Finding a target effective electron mass among crystals of two elements

Search among 10 crystals of two elements for an effective electron mass of 0.164 mₑ, within 0.010 mₑ. Each effective electron mass is calculated separately, with PBE in CP2K. Earlier calculations give the band gap of each candidate:

```
candidate     structure  band gap (eV)
Si3Ge7             Imm2            0.3
Ga6Se7           P2_1/m            0.6
TlI           CsCl type            1.8
CdAs2            Pna2_1            0.8
GeO2               C2/c            3.3
PbCl2            rutile            3.1
K2O        antifluorite            1.7
Rb2Te      antifluorite            1.9
ZnF2             rutile            3.4
GeO2             P6_322            2.9
```

For crystals of two elements, a larger band gap mostly goes with a larger effective electron mass. We use this to pick the next candidate.

1. Rb2Te is calculated first. It gives 0.300 mₑ.
2. The last result is too high. So a crystal with a smaller band gap is next: CdAs2, with 0.8 eV. It gives 0.161 mₑ.

The result is within the tolerance. The search ends with this crystal.